**Searching crystals that contain arsenic for a given Young's modulus**

Our target is a Young's modulus of 112.9 GPa, within 3.0 GPa, among 8 crystals that contain arsenic. The Young's modulus is calculated one crystal at a time with PBEsol in VASP. For reference, these are the volumes per atom of the candidates from earlier calculations.

```json
[
  {"candidate": "LiIn3As2Se2 (P-4m2)", "volume per atom (Å³)": 27.0},
  {"candidate": "Al3As2P (Cmc2_1)", "volume per atom (Å³)": 22.1},
  {"candidate": "Ga5Sb4As (I-4)", "volume per atom (Å³)": 27.3},
  {"candidate": "KSnAs (P6_3mc)", "volume per atom (Å³)": 31.0},
  {"candidate": "CsSnAs (P6_3mc)", "volume per atom (Å³)": 34.9},
  {"candidate": "Al2BAs3 (P3m1)", "volume per atom (Å³)": 19.8},
  {"candidate": "Al3CuAs2S2 (P-4m2)", "volume per atom (Å³)": 20.4},
  {"candidate": "Mg6As3P (R-3m)", "volume per atom (Å³)": 22.9}
]
```

Earlier results give a guide for crystals that contain arsenic: when the volume per atom is larger, the Young's modulus is mostly lower. Our first calculation, for LiIn3As2Se2, gives 49.9 GPa. The value is too low. Going to a smaller volume per atom, the next candidate is Al2BAs3 at 19.8 Å³, giving 118.2 GPa. The last two results, joined by a straight line, suggest a volume per atom of about 20.4 Å³. Nearest among the rest is Al3CuAs2S2 with 20.4 Å³, and it comes out at 94.3 GPa. Let's close this search. Our rule and the runs so far tell us the right crystal should sit between 19.8 Å³ and 20.4 Å³ in volume per atom. There is no remaining candidate in that interval. Of everything we computed, Al2BAs3 came closest, with 118.2 GPa.